**Search over pressure for a target density in Se (C2/m)**

We have been determining, by calculation with rVV10 in VASP, which pressure gives Se (C2/m) a density of 4.794 g/cm³ to within 0.050 g/cm³. The set of settings we were able to run comprises 0, 1, 2, 3 and 4 GPa and nothing else.

The search opened with a run at 4 GPa, which gave 5.600 g/cm³.

The value obtained so far was too high, and since pressure raises the density, the search moved to 3 GPa, which gave 5.175 g/cm³.

The last two runs, joined by a straight line, point to about 2.1 GPa. At 2 GPa, the nearest setting we could use, the calculation gave 4.992 g/cm³.

Following a straight line through the previous two results, we expected to meet the target at about 0.9 GPa. The closest available setting, 1 GPa, gave 4.795 g/cm³.

That is close enough to the target of 4.794 g/cm³, and no further runs were needed.

The runs discussed in this report are summarised below, arranged in the order in which they were performed.

<table>
<tr><th>pressure (GPa)</th><th>density (g/cm³)</th></tr>
<tr><td>4</td><td>5.600</td></tr>
<tr><td>3</td><td>5.175</td></tr>
<tr><td>2</td><td>4.992</td></tr>
<tr><td>1</td><td>4.795</td></tr>
</table>